The question considered here is which share of Se replaced by S gives Ge3Sb2Te3Se3 (Cm) a band gap of 0.60 eV, to within 0.01 eV. It is answered with HSE06 calculations carried out in VASP. These calculations start from structures that had already been relaxed with r2SCAN. The set of settings at which calculations were possible is limited to 0, 33.3, 66.7 and 100 %.

Calculated at 0 %, the value is 0.65 eV. A value that is too high at an extreme setting leaves only one direction open. Accordingly, 33.3 % was examined next, and it gave 0.64 eV. The last step moved the value in the right direction but not far enough, so the next calculation goes further, to 66.7 %. It gives 0.62 eV. Although the previous step brought the value closer to the target, it did not go far enough. The next run is made further on, at 100 %, and yields 0.55 eV. Between the adjacent settings 66.7 % and 100 % the result passes the target of 0.60 eV, but neither lies within the tolerance. The nearest result is that of 66.7 %, namely 0.62 eV. By linear interpolation, the target would be reached at about 76 %.

The complete sequence of runs is given in the table that follows, beginning with the earliest.

```
share replaced (%),band gap (eV)
0,0.65
33.3,0.64
66.7,0.62
100,0.55
```